Which pressure gives Li2HfF6 (P-31m) a band gap of 8.23 eV, to within 0.01 eV? Runs with r2SCAN+SOC in the unnamed code settle the question. For this task, you pick your runs from 0, 3, 6 and 9 GPa and from nothing else.

Run one uses 9 GPa and returns 8.31 eV. The first value is too high, and the setting behind it already lies at the edge of the range. The remaining candidates all lie on one side, and 3 GPa comes next. It yields 8.26 eV.

Drawing a straight line through the last two results puts the target near -0.6 GPa. The run at 0 GPa, the nearest setting, gives 8.23 eV. That meets the target within the tolerance. The search ends here, after three runs.

The following table gathers the runs described above, in the order in which they ran.

| pressure (GPa) | band gap (eV) |
|---|---|
| 9 | 8.31 |
| 3 | 8.26 |
| 0 | 8.23 |